Looking through crystals that contain cerium for a suitable elastic constant C12

There are 9 crystals that contain cerium to choose from, and the one wanted has an elastic constant C12 of 156 GPa, to within 2 GPa. Its elastic constant C12 is found by calculations with MACE-MPA-0 in MACE, done for one candidate after another. The mean nearest-neighbour distance of each candidate is already known from earlier calculations and is listed in the table below.

| candidate | mean nearest-neighbour distance (Å) |
|---|---|
| Li2CeP2 (P4/nmm) | 2.5004 |
| CeIn3Hg2Rh (P-4m2) | 2.9102 |
| CeTi2Si2Sb (P4mm) | 2.7363 |
| CeAsO (P4/nmm) | 2.3641 |
| CeTi2Ga2Sb (P4mm) | 2.7711 |
| Ce2AlBiO6 (P4/mmm) | 2.1275 |
| LaCeCu2Sn2 (P-3m1) | 2.8707 |
| LaCeBr6 (P-6) | 3.0673 |
| CeLu2H9 (P-3m1) | 2.1532 |

For crystals that contain cerium, previous calculations suggest that a larger mean nearest-neighbour distance usually goes together with a smaller value of the elastic constant C12. The search made use of this trend.

The first calculation is for CeTi2Ga2Sb and gives 59 GPa. The result lies below the target, so CeLu2H9 is tried next, as its mean nearest-neighbour distance is smaller (2.1532 Å). It gives 61 GPa. This is too low, so the next candidate has a smaller mean nearest-neighbour distance: Ce2AlBiO6, with 2.1275 Å. It gives 157 GPa. With this value inside the tolerance, this crystal is the one that was looked for.